The goal is a maximum zone-centre phonon frequency without LO shift of 799.55 cm⁻¹, within 20.00 cm⁻¹. The candidates are 10 crystals that contain niobium. We compute them one by one using MACE-MPA-0 in MACE. Before any run, we have the mean atomic mass of each candidate. It is listed below.

| candidate | structure | mean atomic mass (u) |
|---|---|---|
| NbAlB4 | Pmmm | 27.19 |
| TaNbGa2Fe4 | R-3m | 79.59 |
| NbVGa6 | C2/m | 70.27 |
| NbAl2Pt | I-4m2 | 85.49 |
| NbGe2Sn | P-4m2 | 89.22 |
| Ba3Nb2PbO9 | P-3m1 | 63.27 |
| Nb3CN2 | P-6m2 | 53.12 |
| ZrNbSi2O8 | I-4 | 30.69 |
| TaNbV2O8 | C2/m | 41.98 |
| NbAu | P4/nmm | 144.94 |

For crystals that contain niobium, a higher mean atomic mass mostly goes with a lower maximum zone-centre phonon frequency without LO shift. That is what earlier results show. So it guides which candidate we pick. We calculate TaNbGa2Fe4 first and get 249.08 cm⁻¹. Too low. We move to NbAlB4, whose mean atomic mass is lower at 27.19 u. That gives 802.46 cm⁻¹. That result falls inside the tolerance. The search ends here with this crystal, after two runs.